Here 8 crystals that contain boron are checked one at a time for a density of states near the Fermi level of 0.144 states/eV per atom, to within 0.003 states/eV per atom, using r2SCAN+rVV10 in VASP. Before the calculations, each structure was relaxed with r2SCAN+D3(BJ). Already known for all candidates is the mean atomic mass, listed below.

```
candidate        mean atomic mass (u)
AlB3AsN3 (P3m1)                  22.0
InB3PN3 (P3m1)                   27.5
InB2AsN2 (P3m1)                  39.9
InB2SbN2 (P3m1)                  47.7
InB3P2N2 (Cm)                    29.7
AlB3P2N2 (Cm)                    18.7
InB2PN2 (P3m1)                   32.6
GaB3P2N2 (Cm)                    24.0
```

The choice is guided by earlier results for crystals that contain boron. There, crystals with a higher mean atomic mass mostly had a lower density of states near the Fermi level. First up is InB2PN2, with a density of states near the Fermi level of 0.121 states/eV per atom. That is too low, so next is a crystal with a lower mean atomic mass. This is InB3PN3, at 27.5 u, and it gives 0.272 states/eV per atom. By a linear estimate, the target needs a mean atomic mass of about 31.8 u. Among the remaining crystals, InB3P2N2 is closest at 29.7 u. Its result is 0.144 states/eV per atom. This is the one. No further candidates are needed.